To find the shear strain between [001] and [110] for which the mean nearest-neighbour distance of AlRu (CsCl type) equals 2.544 Å within 0.003 Å, we run a series of PET-MAD-S 1.6 calculations in UPET 0.3.1. The calculations are limited to a fixed set of settings, namely 0, +1.5, +3 and +4.5 %.

At 0 %, the starting point, the result is 2.581 Å. With the first run already at an end of the range and its value too high, there was just one direction left to go. Moving that way to +1.5 % gave 2.563 Å.

A straight line through the last two runs reaches the target at about +3.1 %. The nearest available setting is +3 %, which gives 2.545 Å. That is within the tolerance, so the search stops here.

The runs discussed so far are gathered below, listed in the sequence in which they were done.

| strain (%) | mean nearest-neighbour distance (Å) |
|---|---|
| 0 | 2.581 |
| 1.5 | 2.563 |
| 3 | 2.545 |